Searching among films with (11-20) faces for a wanted surface energy

The task is to pick, from 10 films with (11-20) faces, the one whose surface energy is 0.54 J/m² within 0.03 J/m². We work through the candidates one by one, using PBE+D3(BJ) in CP2K 2026.2.

The following table collects the mean nearest-neighbour distance of each candidate from earlier calculations.

```
candidate         crystal structure   film  mean nearest-neighbour distance (Å)
Al3CuAg(11-20)                 P3m1  8.4 Å                                2.522
GaAlSb2(11-20)                  R3m  6.6 Å                                2.672
CaCd2P2(11-20)                P-3m1  6.5 Å                                2.672
GeSnPbC(11-20)                  R3m  8.1 Å                                2.336
CdSiAs2(11-20)                  R3m  6.1 Å                                2.427
AlGaBiAs(11-20)                 R3m  8.6 Å                                2.541
CaCdAsBr(11-20)               P-6m2  7.2 Å                                2.743
AlGaInSb3(11-20)               P3m1  6.6 Å                                2.704
Al2AsP(11-20)                   R3m  3.9 Å                                2.335
InN(11-20)                 wurtzite  3.6 Å                                2.086
```

For films with (11-20) faces, earlier results suggest that a larger mean nearest-neighbour distance usually goes with a lower surface energy. This helps us decide which candidate to try.

We start with InN(11-20). The calculation gives 1.33 J/m². To bring the value down toward the target, we try AlGaBiAs(11-20), with a larger mean nearest-neighbour distance of 2.541 Å. The result is 0.54 J/m². This is within the tolerance of the target, so this crystal is the one we were looking for.